Search among 10 crystals that contain tin for a Young's modulus of 175.77 GPa, tolerance 7.00 GPa. Each candidate run separately with SevenNet-0 in SevenNet 0.13.0. Formation energy of the candidates, from earlier calculations:

```
candidate            formation energy (eV/atom)
Ba2SnPbO6 (P4/mmm)                      −1.9731
NiPd2Sn (Pmmn)                          −0.3822
BaHfSnPbO6 (P4/mmm)                     −2.4074
Si2Sn2Pb (R3m)                           0.2832
Sc2Al2SnC2 (R3m)                        −0.1455
CaCu2Sn2 (C2/m)                         −0.3348
MgZnSn2O6 (R3)                          −1.8397
Cs2SnPbF6 (P4/mmm)                      −2.4822
Hf2GeSnO8 (P2/m)                        −2.5928
Si2Ge3Sn (I-4m2)                         0.0262
```

Among crystals that contain tin, earlier results link a higher formation energy to a lower Young's modulus in most cases. The choice follows this.

First calculation, Hf2GeSnO8: 236.39 GPa. The value is too high. With a higher formation energy of −1.8397 eV/atom, MgZnSn2O6 is next and gives 136.88 GPa. From the last two results, a straight line points to a formation energy of about −2.1340 eV/atom. Ran Ba2SnPbO6 (−1.9731 eV/atom): 172.40 GPa. Ba2SnPbO6: 172.40 GPa. On target. Finished.